**Locating the biaxial strain in the (11-20) plane at which ZrMo2N3 (P6_322) attains a target in-plane stress**

For ZrMo2N3 (P6_322), the biaxial strain in the (11-20) plane required for an in-plane stress of 11.876 GPa within 1.000 GPa is located by successive PET-OMat-S runs in UPET 0.3.1. Calculations are available only at the following settings: -2.4, -1.2, +1.2 and +2.4 %.

The search starts at -2.4 %, giving -12.501 GPa. The current value is too low. Since more stretching needs more tensile stress, the next run uses +1.2 % and gives 6.207 GPa. A straight line through the last two runs reaches the target at about +2.3 %. The nearest available setting, +2.4 %, gives 11.317 GPa. With this result inside the tolerance, the search concludes after three runs.

For reference, the full set of runs is tabulated below in order of execution.

```
strain (%)  in-plane stress (GPa)
-2.4                      -12.501
1.2                         6.207
2.4                        11.317
```